Calculations with r2SCAN in GPAW are used to find, among 15 crystals of space group Amm2, a crystal with a density of 12.423 g/cm³, within 0.200 g/cm³. The candidates are treated one at a time. The mean atomic mass of each candidate is already known and is listed in the following table.

```
candidate    mean atomic mass (u)
AlGa3BiAs3                   83.7
ZrHf3Si8                     70.9
CaTiO3                       27.2
SrTiO3                       36.7
Pd2Pt3RuSi3                 109.3
Ti2NiPd3Ge3                  76.8
IrWO5                        65.2
W3MoSi7Ge                    76.4
Ga3InAs4                     78.0
ScPb2BiO6                    76.4
Zr3CoPd2Ge3                  84.8
ZnCd3TeSe2S                  90.0
Mn2SeSO8                     29.1
MgZn3O4                      35.6
BaTiO3                       46.6
```

Among crystals of space group Amm2, a higher mean atomic mass has generally been found to accompany a higher density in earlier results. The selection of candidates is guided accordingly. Starting with Ga3InAs4, the calculated density is 5.344 g/cm³. The result is below the target, which points to a crystal with a higher mean atomic mass. For Pd2Pt3RuSi3, with a mean atomic mass of 109.3 u, the value obtained is 12.489 g/cm³. As this value is within the tolerance of the target, the search is concluded, and this crystal is the one sought.